In this protocol the volume per atom of 9 crystals of space group Cm is calculated one crystal after the other with LDA in SIESTA 5.4.2 until one of them reaches 11.312 Å³ within 0.700 Å³.

The candidates are listed below together with their mean atomic mass, which is known beforehand.

```
candidate    mean atomic mass (u)
Ta2NbWO6                     73.5
Ga3As2N                      62.2
Si2Ge2Sn                     64.0
CdPbSe2                     119.4
NbWS4                        67.5
ReMoS4                       68.4
ScAl3N4                      22.7
Hg4TeSe2S                   140.0
GaIn3Te2Se2                 103.4
```

Since earlier results for crystals of space group Cm show a larger volume per atom mostly accompanying a higher mean atomic mass, this relation serves as a guide in the search. As the first candidate we take Ga3As2N. Its volume per atom comes out at 18.104 Å³. The result is above the target, so we continue with ScAl3N4, a candidate with a lower mean atomic mass (22.7 u), and obtain 11.071 Å³. This lies within the tolerance around the target of 11.312 Å³, so this crystal is the one sought, found after two runs.